Screening crystals of three elements by band gap

This search looks for a band gap of 1.00 eV, within 0.20 eV, among 12 crystals of three elements, calculating one candidate at a time with r2SCAN in GPAW 26.7.0. Structures come from a prior relaxation with PBEsol. Each candidate's mean atomic mass is known in advance and listed below.

```
candidate         structure  mean atomic mass (u)
In4SeS3                  Pm                 79.30
Ga2CS                   R3m                 45.88
BPS4                    I-4                 28.34
ScTaO4                   Pc                 48.32
NiPtGe2              P2_1/m                 99.76
MgMn3S4               P-4m2                 39.67
Zn4Se3S               P-43m                 66.31
ZrTiSe4               I-4m2                 75.83
HgCdSe2               P-4m2                117.74
LaYCl6                  P-6                 55.06
WPbO4                I4_1/a                 75.84
CsCdF3     cubic perovskite                 60.46
```

Within crystals of three elements, earlier results indicate that the band gap is mostly smaller where the mean atomic mass is higher. This guides which candidate comes next.

The search starts with NiPtGe2, which gives 0.00 eV.

Since the result lies below the target, In4SeS3 comes next, with a lower mean atomic mass of 79.30 u. Its value is 1.07 eV.

In4SeS3 meets the target with 1.07 eV, after two runs.